## Finding the pressure that gives HfTiSe4 (P-4m2) a desired volume per atom

Calculations with PET-OMAD-S in UPET are used to determine the pressure at which HfTiSe4 (P-4m2) reaches a volume per atom of 21.9 Å³, allowing a deviation of 0.1 Å³. Calculations are available only at 0, 2, 4 and 6 GPa, so the answer can be given only in terms of these settings.

A first calculation at 6 GPa gives a value of 20.5 Å³. The present value is too low. Given that pressure lowers the volume per atom, the appropriate step is towards 4 GPa, and the run at that setting returned 20.9 Å³.

A linear estimate based on the last two runs puts the target near -1.0 GPa. Since the closest setting available is 0 GPa, the run is made there, with a result of 21.9 Å³. This lies within the tolerance of the target, and the search therefore ends here.